### Matching a target net spin moment per atom within crystals that contain iron

Question: which of 10 crystals that contain iron has a net spin moment per atom of 1.8 μB, within 0.1 μB? The net spin moment per atom is calculated with BEEF-vdW in VASP, one candidate at a time. Before these calculations, the crystal structures had been relaxed with PBEsol.

From earlier calculations, the candidates have the following densities of states near the Fermi level:

| candidate | DOS within 0.2 eV of the Fermi level (states/eV per atom) |
|---|---|
| FeAu7 (Fm-3m) | 0.908 |
| Fe3Co2 (I4/mmm) | 0.682 |
| Fe2Co5Ni2Si (P4/mmm) | 1.054 |
| InFe6Si (R-3m) | 0.803 |
| CrFeCoGe (F-43m) | 0.698 |
| FeIr7 (Fm-3m) | 0.984 |
| Fe6SiSn (R-3m) | 0.750 |
| Fe6SiPb (R-3m) | 0.815 |
| FeRu7 (Fm-3m) | 1.068 |
| GaFe3Co4 (P4/mmm) | 0.521 |

For crystals that contain iron, earlier results suggest that the net spin moment per atom is mostly smaller where the density of states near the Fermi level is higher, so the choice follows the density of states near the Fermi level. The search starts with CrFeCoGe, which gives 0.8 μB. To go up, the next choice is GaFe3Co4, whose density of states near the Fermi level of 0.521 states/eV per atom is lower. It gives 1.8 μB. This is the crystal that was wanted, and the search ends.